**Finding the pressure that gives AlGaIn2O6 (R3) a desired lattice parameter c**

At which pressure does the lattice parameter c of AlGaIn2O6 (R3) come to 13.40 Å, within a tolerance of 0.02 Å? To answer this, a series of PBE calculations was run in the unnamed plane-wave code. Calculations are available only at 0, 2.5, 5, 7.5 and 10 GPa, so the answer can be given only in terms of these settings.

The first setting tried is 0 GPa, which gives 13.79 Å. It is established that pressure usually shortens the lattice parameters. As the value found up to this point is too high, the search continued at 2.5 GPa, where the calculation gave 13.68 Å. A linear estimate from the two latest runs gives about 8.9 GPa for the target, and the nearest available setting, 10 GPa, produces 13.39 Å. This falls within the tolerance around the target of 13.40 Å, so the search closes after three runs.